Calculations with PBE in the unnamed code are used to find, among 11 crystals of space group P4/mmm, one with a volume per atom of 26.90 Å³ within 1.00 Å³. Each calculation treats a single candidate. The table below gives the known mean atomic mass of every candidate.

| candidate | mean atomic mass (u) |
|---|---|
| NiSi2 | 38.29 |
| CsBe | 70.96 |
| Li | 6.94 |
| W2Se | 148.88 |
| Cs2SrBr4 | 96.15 |
| YPdCl5 | 53.23 |
| NiO | 37.35 |
| SrZr2O3 | 53.01 |
| AlSi2N | 24.29 |
| Sc2GaN2 | 37.53 |
| SrCdCl4 | 56.97 |

Within crystals of space group P4/mmm, those with a higher mean atomic mass have in earlier results mostly shown a larger volume per atom. The next candidate is chosen with this in mind.

For NiO, the first candidate, the calculation gives 13.46 Å³.

Being below the target, the result points to a crystal with a higher mean atomic mass. For Cs2SrBr4, with 96.15 u, the calculation gives 51.57 Å³.

A straight line through the last two results places the target at a mean atomic mass of about 58.09 u. Of the remaining candidates, SrCdCl4 comes nearest (56.97 u), and it gives 26.42 Å³.

The crystal thus meets the target of 26.90 Å³, and no further candidate is examined.